Target band gap within a set of crystals of four elements

The aim is to find which of 9 crystals of four elements has a band gap of 1.3 eV, to within 0.1 eV. The band gap is calculated for one candidate at a time with HSE06 in VASP. Prior to these calculations, all structures had been relaxed using PBEsol.

The candidates, with their previously known mean atomic masses, are these:

\begin{tabular}{lrr}
\hline
candidate & structure & mean atomic mass (u) \\
\hline
In2Ag2Te3S & C2 & 107.5 \\
TaAlPb2O6 & Fm-3m & 71.8 \\
Gd2AlGaO6 & R3 & 50.7 \\
GaIn2AsP2 & Imm2 & 72.7 \\
ZrHfTi2O8 & P2 & 41.1 \\
Y2AlGaN4 & P2/m & 41.3 \\
BaTi2PbO6 & Amm2 & 53.6 \\
Ba2Ag2TeC & P-6m2 & 105.0 \\
Al2Ga3As2P3 & Imm2 & 50.6 \\
\hline
\end{tabular}

For crystals of four elements, previous results indicate that the band gap is mostly smaller where the mean atomic mass is higher, and the search makes use of this.

The search starts with In2Ag2Te3S, which gives 1.0 eV.

Since the result is below the target, Ba2Ag2TeC is chosen next for its lower mean atomic mass of 105.0 u. Its result is 0.4 eV.

The rule of thumb fails for Ba2Ag2TeC, whose result lies further from the target, so the mean atomic mass cannot be all that matters. The search continues from here. Since the result is below the target, GaIn2AsP2 is chosen next for its lower mean atomic mass of 72.7 u. Its result is 1.3 eV.

This meets the target of 1.3 eV to within tolerance, and the search among the crystals ends.